Calculations with r2SCAN in the unnamed code seek the share of Mg replaced by Cd at which the density of Mg3As2 (Pn-3m) equals 6.34 g/cm³, within 0.20 g/cm³. Calculations are available only at 0, 16.7, 50, 83.3 and 100 %.

The first run, at 16.7 %, gives 3.73 g/cm³.

This lies below the target. To find the direction, a run at 83.3 % follows. It yields 5.77 g/cm³.

The step went in the right direction but fell short. At 100 %, further along, the value is 6.23 g/cm³.

This is close enough to the target. The search took three runs in all.